**Selecting from crystals that contain copper by phonon-limited resistivity at 300 K**

The task: find one of 11 crystals that contain copper whose phonon-limited resistivity at 300 K is 23.29 μΩ cm, within 0.70 μΩ cm. We calculate candidates one by one with r2SCAN in the unnamed code. We already know the Drude plasma energy of every candidate from earlier calculations. Here they are.

| candidate | structure | Drude plasma energy (eV) |
|---|---|---|
| Cu2Rh | Immm | 5.7 |
| In4NiCu | P4/mmm | 7.5 |
| TiCu2 | P6/mmm | 5.2 |
| AlCu5 | P-62m | 8.0 |
| CaCu2Ge2 | I4/mmm | 6.0 |
| AlCu | R-3m | 8.2 |
| SrCuPdGe2 | I-4m2 | 5.5 |
| Zr2CuSb3 | P-4m2 | 3.5 |
| CuAu3 | Cu3Au type | 7.5 |
| Sr2NiCuP2 | P-6m2 | 3.4 |
| Nb2CuSi2 | Immm | 4.3 |

Earlier data on crystals that contain copper show a trend. Those with a higher Drude plasma energy mostly have a lower phonon-limited resistivity at 300 K. We let this trend guide the search.

In4NiCu goes first. It gives 5.29 μΩ cm. The value falls short. We choose TiCu2, whose Drude plasma energy of 5.2 eV is lower. The calculation yields 22.55 μΩ cm. The result lies below the target. The next candidate needs a lower Drude plasma energy. We take Nb2CuSi2 (4.3 eV) and get 23.62 μΩ cm. That matches the target of 23.29 μΩ cm, and we stop here after three runs.